The aim is the biaxial strain in the (111) plane at which Cs2AgBiBr6 (Fm-3m) has a mean nearest-neighbour distance of 3.022 Å (tolerance 0.001 Å). Runs were done with PBEsol in CP2K. There are no runs outside 0, +1, +2 and +3 %, so intermediate settings cannot be checked.

The initial calculation at 0 % gives 3.018 Å.

Current result: too low. Stretching a crystal usually moves its atoms apart, so the correction points one way, and +2 % is the next run. It gives 3.028 Å.

The last two runs, joined by a straight line, reach the target at roughly +0.8 %. At +1 %, the nearest possible setting, the result is 3.022 Å.

That is within the tolerance of the target, so the search stops here after three runs.